Target: an ionisation energy of 4.99 eV, within 0.05 eV. The candidates are 12 films with (110) faces. We run HSE06+D3(BJ) calculations in VASP 6.6.1, one crystal after another. All calculations start from structures relaxed with PBEsol. Earlier calculations cover the band gap of each candidate. The values are collected in this table.

| candidate | crystal structure | film | band gap (eV) |
|---|---|---|---|
| SnC(110) | zinc blende | 8.9 Å, H-capped | 2.6 |
| SrTe(110) | rock salt | 4.7 Å | 3.0 |
| GaCuSe2(110) | I-42d | 5.9 Å | 1.5 |
| ZnS(110) | zinc blende | 5.7 Å | 3.4 |
| CdGeAs2(110) | I-42d | 4.2 Å | 1.6 |
| AlSb(110) | zinc blende | 4.4 Å | 2.0 |
| Zn5Se2S3(110) | – | 10 Å, Se at the surface | 3.3 |
| InSb(110) | zinc blende | 6.9 Å | 0.7 |
| CuI(110) | zinc blende | 8.4 Å | 3.1 |
| LiAsSe2(110) | C2/m | 5.4 Å | 0.7 |
| SiC(110) | zinc blende | 6.2 Å, H-capped | 3.4 |
| InAs(110) | zinc blende | 12.9 Å | 1.2 |

Earlier results for films with (110) faces show a trend. Those with a larger band gap mostly have a higher ionisation energy. We use this to guide the choice.

For SrTe(110), the first candidate, we get 5.11 eV. Above target. The next choice is SnC(110), with a smaller band gap of 2.6 eV. Its result is 5.01 eV. This is the crystal the search was after. It took two runs to find it.